## Reaching a target density in ScAlO3 (R3c) by varying the pressure

The task is to find the pressure that brings the density of ScAlO3 (R3c) to 4.19 g/cm³, within 0.01 g/cm³. Each run is a PBEsol calculation in VASP 6.6.1. Only the settings 0, 2.5, 5 and 7.5 GPa are open to us.

At 7.5 GPa, the first run yields 4.25 g/cm³.

So far the value is too high. We know that pressure raises the density. The search therefore moves to 5 GPa. The result is 4.19 g/cm³.

The target was 4.19 g/cm³. This result lies within the tolerance, so we stop after two runs.